### Picking a crystal from the crystals that contain antimony by its minimum optical phonon frequency

Question for this entry: which of the 13 crystals that contain antimony reaches a minimum optical phonon frequency of 49.1 cm⁻¹ (within 4.0 cm⁻¹)? Each candidate gets its own PET-OMAD-S calculation in UPET 0.3.1.

Here is the bulk modulus of each candidate, as known from earlier work:

```
candidate    structure  bulk modulus (GPa)
AlIn5Sb4As2       P3m1               46.27
SrCd2Sb2         P-3m1               41.00
Al3GaSb2As2       Fmm2               56.71
BSi2Sb           I-42d               93.83
TaAl2SbO8           P2              206.56
GaInSbP           Pmm2               55.68
InAu2Sb3          P3m1               56.47
AlIn2SbAs2       I-4m2               51.41
B3SbAsP           Imm2              130.99
Al2In2SbAs3        R3m               53.92
In5Sb4P            R3m               44.08
AlIn2SbAs2        P3m1               51.15
Al2GaSb2As       I-4m2               54.34
```

I go by a trend among crystals that contain antimony: a higher bulk modulus usually comes with a higher minimum optical phonon frequency. Starting with Al2GaSb2As, I get a minimum optical phonon frequency of 56.4 cm⁻¹. The result is above the target, so I picked AlIn5Sb4As2, with a lower bulk modulus of 46.27 GPa. Result: 24.0 cm⁻¹. The result is below the target, so I picked Al2In2SbAs3, with a higher bulk modulus of 53.92 GPa. Result: 35.9 cm⁻¹. Stopping the search. By the guiding rule and what I have computed, the bulk modulus of the crystal I am after should sit between 53.92 GPa and 54.34 GPa. None of the remaining candidates lies there. Closest so far: Al2GaSb2As, at 56.4 cm⁻¹.